**Finding the biaxial strain in the (111) plane that gives InN (zinc blende) a chosen maximum zone-centre phonon frequency without LO shift**

This part searches for a value of the biaxial strain in the (111) plane that brings the maximum zone-centre phonon frequency without LO shift of InN (zinc blende) to 430.08 cm⁻¹. Results within 0.70 cm⁻¹ count as a match. The method is PBE, and the program is GPAW 26.7.0. The set of possible settings is 0, +1, +2 and +3 %, and no others can be run.

The first calculation is at 0 %. The result is 436.06 cm⁻¹. A value above the target at the end of the range leaves only one direction open. The run with +2 % comes next and gives 425.76 cm⁻¹. I drew a straight line through the last two results. It meets the target at about +1.2 %. The nearest setting is +1 %, which gives 430.49 cm⁻¹. This result is within the tolerance of the target. The search ends here.

All runs are collected in the following table. They appear in the order in which they were done.

```
strain (%)  max. phonon at Γ, no LO shift (cm⁻¹)
0                                         436.06
2                                         425.76
1                                         430.49
```